**A search over the biaxial strain in the (001) plane for a target band gap of HfTiO4 (I-4m2)**

We seek the biaxial strain in the (001) plane at which HfTiO4 (I-4m2) has a band gap of 2.424 eV. A deviation of 0.010 eV is accepted. The band gap is calculated with LDA+U, using SIESTA. The choice of setting is limited. A run can be made at -1, 0, +1 and +2 % only.

We begin at 0 %. The result is 2.523 eV. The value is above the target. The direction to move is not yet known, so we try +2 %. The result is 2.351 eV. On a linear estimate, the target lies at about +1.2 %. The nearest setting we can use is +1 %. There the value is 2.431 eV. At +1 %, the result of 2.431 eV is acceptable. The search is complete.